## Biaxial strain in the (110) plane as a means of setting the density of Ni4N (Pm-3m)

The aim here is to find the biaxial strain in the (110) plane for which Ni4N (Pm-3m) has a density of 8.287 g/cm³, within 0.007 g/cm³, using PBEsol calculations in VASP 6.6.1. Runs are limited to -1, -0.5, 0, +0.5 and +1 %, and no intermediate settings are available.

Starting at -0.5 %, we obtain 8.355 g/cm³. So far the value is too high. It is known that stretching a crystal usually lowers its density. The search therefore moves to 0 %, which gives 8.321 g/cm³. From the last two runs, a linear estimate puts the target at roughly +0.50 %. The run at +0.5 %, the nearest available setting, gives 8.285 g/cm³. This agrees with the target of 8.287 g/cm³ within the tolerance, and the search ends after three runs.